At what pressure does the lattice parameter a of HfTiSnPbO6 (F-43m) reach 7.965 Å, to within 0.006 Å? In this example we answer that question with PBEsol calculations in VASP. Only the following settings are available for the runs: 0, 3, 6 and 9 GPa.

We begin at 0 GPa, which gives 8.006 Å.

With the value currently too high, we can use the fact that pressure usually shortens the lattice parameters. This points us to 6 GPa, which gives 7.926 Å.

Fitting a straight line to the last two runs puts the target at about 3.1 GPa. Running at the nearest available setting, 3 GPa, we obtain 7.965 Å.

This is near enough to 7.965 Å, so we stop after three runs.